**Finding the share of Si replaced by Pb that gives LaZn3Si2 (P6/mmm) a target volume per atom**

At which share of Si replaced by Pb does the volume per atom of LaZn3Si2 (P6/mmm) come to 21.74 Å³, within 0.30 Å³? To answer this, r2SCAN calculations are run in VASP at several settings. Runs are available only at the following settings: 0, 25, 50, 75 and 100 %.

A first run is made at 0 %. It gives 18.12 Å³. With the first run at the edge of the available settings already too low, the search can only continue in one direction. It proceeds to 25 %, where the result is 19.59 Å³. A linear estimate from the last two results places the target near 62 %. The next run is therefore at 50 %, the closest setting available, and it gives 21.12 Å³. The change was in the right direction but too small. Moving further, to 75 %, gives 22.56 Å³. Since 50 % and 75 % are neighbours among the available settings and their results bracket 21.74 Å³ without either being within the tolerance, no setting satisfies the search. The best available is 50 %, at 21.12 Å³. Linear interpolation gives about 61 % for the target.